The question here is which biaxial strain in the (0001) plane sets the minimum direct gap of AlP (wurtzite) to 2.18 eV, within 0.03 eV, and we answer it with PBEsol calculations in VASP. Only the settings -1, 0, +1 and +2 % are open to calculation.

The first run, at 0 %, gives 2.33 eV. To find the direction from a value that is too high, we add a run at +1 %, which yields 2.16 eV. This is close enough to the target of 2.18 eV, which ends the search after two runs. An interpolation between the runs places exactly 2.18 eV at about +0.88 %.